# Substitution energy among tin-doped crystals

The candidates are 9 tin-doped crystals. The goal is a substitution energy of 0.8 eV, within 0.1 eV. We calculate the substitution energy of one candidate after another, with MACE-MPA-0 in MACE.

Earlier calculations provide the change in volume per atom. The table shows it for each candidate.

| candidate | crystal structure | defect | change in volume (%) |
|---|---|---|---|
| AlPt3 | P4/mbm | Sn-doped, cell of 32 atoms | 1.31 |
| V3Ge | Pm-3n | Sn-doped, cell of 32 atoms | 1.98 |
| AlN | rock salt | Sn-doped, cell of 54 atoms | 2.43 |
| Li3TlTe3 | Pm-3m | Sn-doped, cell of 56 atoms | -0.45 |
| GaBP2 | P-4m2 | Sn-doped, cell of 32 atoms | 1.74 |
| InCuO2 | R-3m | Sn-doped, cell of 28 atoms | -0.57 |
| Ti2CuS4 | spinel | Sn-doped, cell of 28 atoms | 1.87 |
| Al6SbAs4P | Cm | Sn-doped, cell of 24 atoms | 1.23 |
| Sc2InN3 | Amm2 | Sn-doped, cell of 24 atoms | -0.74 |

Earlier results for tin-doped crystals help here. In these, the substitution energy is mostly higher when the change in volume per atom is larger.

Start with Sn-doped Ti2CuS4. The result is 2.7 eV.

That is too high. So a crystal with a smaller change in volume per atom is next: Sn-doped Al6SbAs4P, with 1.23 %. It gives 0.9 eV.

This crystal fits. The search stops here.